For Si (P6_3/mmc), the task is to tune the thickness of a hydrogen-capped film with (11-20) faces until the ionisation energy is 4.763 eV, within 0.040 eV. Each setting is calculated with PBE in GPAW. We did not relax the structures with the same method. They had been relaxed with PBEsol before these calculations. We can run the calculation at 3.8, 5.7, 7.7 and 9.6 Å, but not at settings between these values.

Our first calculation was done at 7.7 Å. It gives 4.928 eV.

Too high, and with one run we do not know in which direction to change the setting. The second run, at 9.6 Å, gives 4.768 eV. This lies close enough to the target value of 4.763 eV, so no further runs are needed.